Which of 11 films that contain zinc has an electron affinity of 3.866 eV, within 0.080 eV? The electron affinity is calculated with WC in Quantum ESPRESSO for one candidate at a time. The structures were taken from an earlier relaxation with PBEsol. The following table reports the band gap of each candidate from earlier calculations.

| candidate | crystal structure | film | band gap (eV) |
|---|---|---|---|
| MgZnO2(11-20) | P3m1 | 9.8 Å | 2.069 |
| CdZnS2(11-20) | P3m1 | 7.9 Å | 2.154 |
| MgZn3CdSe5(11-20) | R3m | 8.2 Å | 1.924 |
| ZnO(10-10) | wurtzite | 11.2 Å | 0.861 |
| La2Zn2SbPO2(100) | – | 8 Å, P at the surface | 0.602 |
| La2Zn2SbAsO2(100) | – | 8 Å, As at the surface | 0.734 |
| Zn4TeSe2S(11-20) | P3m1 | 10.0 Å | 1.649 |
| LaZnSbO(100) | – | 8 Å, Sb at the surface | 0.507 |
| Zn3Te2S(10-10) | – | 11 Å, S at the surface | 1.332 |
| Zn3Te2Se(10-10) | – | 11 Å, Se at the surface | 1.500 |
| La2Zn2BiSbO2(100) | – | 8 Å, Bi at the surface | 0.236 |

For films that contain zinc, earlier results indicate that the band gap and the electron affinity mostly rise together: a larger band gap tends to accompany a larger electron affinity. The choice of candidates follows this. First, La2Zn2SbAsO2(100) is calculated, giving an electron affinity of 2.157 eV. Because the result is too low, MgZn3CdSe5(11-20) is calculated next. Its band gap of 1.924 eV is larger, and it yields 3.909 eV. At 3.909 eV, the result for MgZn3CdSe5(11-20) satisfies the target, and the search ends here.